Locating the biaxial strain in its plane that yields a desired band gap for Sb2TeSeS (single layer)

We determine the biaxial strain in its plane at which Sb2TeSeS (single layer) attains a band gap of 0.55 eV to within 0.02 eV, using LDA in Quantum ESPRESSO 7.5. Only the settings 0, +1.5, +3 and +4.5 % are admissible for the calculations.

Starting from 0 %, the calculation gives 0.88 eV. The first run used a setting at one end of the available range and gave a value above the target, so only settings on one side remain. The next run, at +1.5 %, gives 0.73 eV. A linear estimate from the last two points places the target near +3.3 %. We run the closest setting, +3 %, and obtain 0.59 eV. Right direction, insufficient step: we continue to +4.5 % and obtain 0.48 eV. The search ends without a matching setting. Adjacent settings +3 % and +4.5 % bracket the target of 0.55 eV, yet both miss the tolerance. The nearer result belongs to +3 % (0.59 eV), and interpolation gives an estimate of about +3.5 %.

The table below summarizes every run in chronological order.

| strain (%) | band gap (eV) |
|---|---|
| 0 | 0.88 |
| 1.5 | 0.73 |
| 3 | 0.59 |
| 4.5 | 0.48 |